Computational screening of crystals of four elements by effective electron mass

Using VASP 6.6.1 with MS2, effective electron mass is calculated candidate by candidate to find which of 10 crystals of four elements reaches 0.179 mₑ within 0.010 mₑ. From earlier calculations, the band gap of every candidate is already known and is given in the following table.

| candidate | structure | band gap (eV) |
|---|---|---|
| YScAlN3 | C2/m | 0.62 |
| SrCaHf2O6 | P4/mmm | 3.99 |
| Ba2ZrHfO6 | Fm-3m | 3.63 |
| Mg3CdTe2Se2 | Pmmm | 0.41 |
| Sr2HfPbO6 | C2/m | 2.48 |
| Si5GeSnC5 | R3 | 1.98 |
| SiGe2SnO8 | C2/m | 2.19 |
| Sc3AlGaN5 | Cm | 1.15 |
| YSc3AlN5 | Cm | 0.55 |
| MgCdTeSe | Pmm2 | 1.56 |

Among crystals of four elements, a larger band gap has mostly gone with a larger effective electron mass in earlier results. The choice of candidates follows this trend. The first candidate, SrCaHf2O6, gives an effective electron mass of 0.482 mₑ. Since the value is too high, Sc3AlGaN5 is tried next, having a smaller band gap of 1.15 eV. It yields 0.394 mₑ. A smaller band gap is needed, and Mg3CdTe2Se2 (0.41 eV) is calculated next, returning 0.155 mₑ. A straight line through the last two results puts the target at a band gap of about 0.48 eV. Closest among those left is YSc3AlN5 (0.55 eV), which gives 0.279 mₑ. Combining the completed calculations with the search criterion places the band gap of the sought crystal between 0.41 eV and 0.55 eV. None of the untested candidates lies within this window. Among the crystals computed so far, Mg3CdTe2Se2 came closest, with 0.155 mₑ.